We want to find the strain along [0001] under uniaxial stress that brings the minimum direct gap of GaAl3N4 (P3m1) to 4.64 eV, with a tolerance of 0.02 eV, using G0W0@PBE calculations in VASP. We start from structures that had already been relaxed with PBEsol. Runs are available only at -1.6, -0.8, 0, +0.8 and +1.6 %, and no intermediate settings may be used.

Starting at 0 %, we find 4.84 eV. This is too high, and a single run does not tell us which way to go, so we make a second run at +1.6 %. It gives 4.64 eV. The result lies within the tolerance, and the search for 4.64 eV is complete after two runs.